Target: a density of 8.005 g/cm³ ± 0.010 g/cm³ for RuSi (P2_13). Parameter varied: biaxial strain in the (110) plane. Method: PBE, VASP 6.6.1. No setting other than -0.75, 0, +0.75 and +1.5 % can be used in the runs.

First setting: 0 %. Result: 8.082 g/cm³. The current result is too high. It is known that stretching a crystal usually lowers its density, so the search moves to +0.75 %, where the value is 8.003 g/cm³. This is within the tolerance, and the search ends. Interpolation between runs: exactly 8.005 g/cm³ at about +0.731 %.